The question is which biaxial strain in the (0001) plane brings the density of ZnS (P6_3mc) to 4.47 g/cm³, within 0.01 g/cm³. It is answered with PET-MAD-S 1.6+D3(BJ) in UPET 0.3.1. The data set covers -4.5, -3, -1.5 and 0 % and no other settings.

We start at -3 %. This gives 4.37 g/cm³. The value so far is too low. Since stretching a crystal usually lowers its density, the next run uses -4.5 %. It gives 4.47 g/cm³. That is within the tolerance. In total the search took two runs.